# Matching a set volume per atom across crystals of space group P4/mbm that contain silicon

This entry searches 8 crystals of space group P4/mbm that contain silicon for a volume per atom of 15.54 Å³. A deviation of 0.50 Å³ is accepted. Each candidate is calculated in turn with PBEsol in GPAW 26.7.0. For each candidate, the mean atomic mass is known in advance:

| candidate | mean atomic mass (u) |
|---|---|
| Li3Si2 | 15.40 |
| Rb3SiH7 | 26.50 |
| Hf3Si2 | 118.33 |
| K3SiBr7 | 64.06 |
| K3SiF7 | 25.31 |
| Na3SiH7 | 9.46 |
| K3SiH7 | 13.86 |
| K3SiCl7 | 35.78 |

The choice of candidate follows a rule for crystals of space group P4/mbm that contain silicon. In earlier results, a higher mean atomic mass mostly came with a larger volume per atom.

1. First, Hf3Si2 is calculated. It gives 17.66 Å³.
2. This is above the target. The next candidate should have a lower mean atomic mass. The choice is K3SiBr7 (64.06 u), which gives 31.86 Å³.
3. The result for K3SiBr7 moved away from the target. This runs against the rule of thumb. So the mean atomic mass is not all that counts. The search goes on. To bring the value down, you take K3SiH7, with a lower mean atomic mass (13.86 u), and obtain 13.46 Å³.
4. If the last two results are joined by a straight line, the target corresponds to a mean atomic mass of roughly 19.53 u. Among those not yet calculated, Li3Si2 (15.40 u) is nearest, and the result is 15.52 Å³.

This is the crystal sought. The search stops after four runs.